**Searching crystals of space group P3m1 for a target band gap**

Using FLEUR MaX-R8.1 at the WC level, I search 11 crystals of space group P3m1 for a band gap of 0.781 eV, with a tolerance of 0.050 eV, calculating one candidate at a time. Before these calculations, I relaxed the crystal structures with a different method, PBE.

The mean atomic mass is already known for every candidate and is listed below.

```
candidate   mean atomic mass (u)
TiMo3CN3                   48.72
ZrHfSnO6                   53.82
Zr3Hf2TaN6                 74.64
Pb2SbCl                   142.90
SrGaSnH                    69.27
CuAg2Br2Cl                 79.09
AlWN2                      59.71
CdHg2Te3                  149.40
ScInN2                     46.95
NaLiS2                     23.51
Ga4AsP3                    55.84
```

I guide the selection by a trend seen in earlier results for crystals of space group P3m1: a higher mean atomic mass mostly comes with a smaller band gap.

For the first candidate, CuAg2Br2Cl, the calculation gives 0.000 eV. Too low. A crystal with a lower mean atomic mass comes next, namely ScInN2 at 46.95 u, which gives 1.304 eV. The last two results, joined by a straight line, place the target at a mean atomic mass of roughly 59.84 u. I take AlWN2, whose mean atomic mass of 59.71 u is closest, and obtain 0.000 eV. From a linear estimate based on the last two results, I expect the target near a mean atomic mass of 52.07 u. The nearest remaining candidate is ZrHfSnO6, at 53.82 u, which yields 2.370 eV. The result exceeds the target. I therefore choose Ga4AsP3, whose mean atomic mass is higher at 55.84 u, and obtain 0.813 eV. I therefore take this crystal as the one I was looking for, since its result meets the target within the tolerance. In total I made five runs.